## Setting the density of CdSe (wurtzite) by pressure

The question is at which pressure the density of CdSe (wurtzite) reaches 5.621 g/cm³, within 0.020 g/cm³. I answered it with rSCAN calculations in GPAW. The settings available to me are 0, 1, 2 and 4 GPa, and nothing in between.

The first run, at 0 GPa, gives 5.525 g/cm³. The current value is too low. The relevant fact here is that pressure raises the density. Following it, the next setting is 2 GPa. That run gives 5.726 g/cm³.

The linear estimate from the last two runs is about 1.0 GPa. I used 1 GPa, the closest setting, and got 5.629 g/cm³. That is within the tolerance, so the search stops here.

I have put every run in the table below, in order.

```
pressure (GPa),density (g/cm³)
0,5.525
2,5.726
1,5.629
```